# Finding the pressure that gives TaPtS4 (P2/m) a chosen lattice parameter c

The lattice parameter c of TaPtS4 (P2/m) is to reach 5.9642 Å within 0.0040 Å. The pressure needed is found by calculations with PBE+D3(BJ) in GPAW 26.7.0. Of all settings, only 0, 1, 2 and 3 GPa can be used for runs.

At 2 GPa the value is 5.9324 Å. The result is too low, and pressure usually shortens the lattice parameters. The search therefore continues with 1 GPa, giving 5.9546 Å. Still short of the target after a step the right way. At 0 GPa, further on, the result is 5.9770 Å. Between 0 GPa and 1 GPa the result passes 5.9642 Å, but neither setting is close enough. Best available: 1 GPa, 5.9546 Å. Estimated crossing by linear interpolation: about 0.6 GPa.